### Band gap of Mo2SeS3 (single layer) as a function of share of S replaced by Te

At which share of S replaced by Te does the band gap of Mo2SeS3 (single layer) reach 1.44 eV, within 0.02 eV? Calculations with TASK in VASP answer this. The crystal structures were relaxed with HSE06 before these calculations. The data set covers 0, 16.7, 66.7, 83.3 and 100 % and no other settings.

We start at 0 %. This gives 1.85 eV. The first result, from an end setting, was too high. Settings on one side are all that is left. We try 16.7 % next. The result is 1.78 eV. The last two runs give a linear estimate of about 98 %. The next run is at 100 %, the nearest available setting. It gives 1.37 eV. A straight line through the last two runs reaches the target at about 86 %. The nearest available setting is 83.3 %. It gives 1.41 eV. A linear estimate from the last two runs gives about 71 %. We run at the nearest setting, 66.7 %, and get 1.50 eV. No available setting works. 66.7 % gives a result on one side of 1.44 eV and 83.3 % on the other. They are neighbours. Both miss the tolerance. The nearest result is 1.41 eV, from 83.3 %. Interpolating between the two gives about 78 %.